**Which of the crystals that contain mercury has the wanted maximum zone-centre phonon frequency without LO shift**

Among 11 crystals that contain mercury, which has a maximum zone-centre phonon frequency without LO shift of 786.8 cm⁻¹? We accept a deviation of 20.0 cm⁻¹. The maximum zone-centre phonon frequency without LO shift comes from rVV10 calculations in the unnamed code, one candidate at a time. The table gives the known mean atomic mass of each candidate.

| candidate | mean atomic mass (u) |
|---|---|
| CdHg3O4 (Pm) | 97 |
| GaHgSeS (P-6m2) | 95 |
| Hg2SeS (P4/mmm) | 128 |
| HgPbSe2 (P3m1) | 141 |
| MgZn2Hg3O6 (P3m1) | 71 |
| HgO (C2/c) | 108 |
| HgO (Pnma) | 108 |
| HgSe (P3_221) | 140 |
| NaHgB2C2 (P-3m1) | 45 |
| HgSnS2 (Pm) | 96 |
| HgH4C3NF2 (P-1) | 27 |

In crystals that contain mercury, a higher mean atomic mass tends to come with a lower maximum zone-centre phonon frequency without LO shift. Earlier results show this, and it steers the next pick.

HgO (C2/c) is tried first. Its maximum zone-centre phonon frequency without LO shift is 522.1 cm⁻¹. Since the value is too low, the next candidate has a lower mean atomic mass. That is CdHg3O4, with 97 u. Its result is 525.6 cm⁻¹. That is too low. So we take a crystal with a lower mean atomic mass: GaHgSeS, at 95 u. It gives 251.8 cm⁻¹. The rule of thumb failed for GaHgSeS. Its result is further from the target, so mean atomic mass is not the whole story. The search continues. Since the value is too low, the next candidate has a lower mean atomic mass. That is MgZn2Hg3O6, with 71 u. Its result is 588.6 cm⁻¹. The last two results, joined by a straight line, point to a mean atomic mass of about 57 u. Nearest among the remaining crystals is NaHgB2C2, with 45 u. Its result is 775.9 cm⁻¹. This is the crystal we looked for.